## Search over share of Ti replaced by Hf for a target lattice parameter a of Y4Ti3SnO14 (R-3m)

Calculations with PBE in SIESTA were used to find at which share of Ti replaced by Hf the lattice parameter a of Y4Ti3SnO14 (R-3m) came to 7.4590 Å, within 0.0100 Å. No runs were possible at settings other than 0, 33.3, 66.7 and 100 %.

A first run was made at 0 %, giving 7.2604 Å. Because the first run had already used an extreme setting and its value was too low, the search could only move in one direction. The next run used 33.3 %, which gave 7.3288 Å. A straight line through the last two runs reached the target at about 97 %. The nearest available setting was 100 %, which gave 7.4571 Å. This met the target within the tolerance. In all, three runs were made.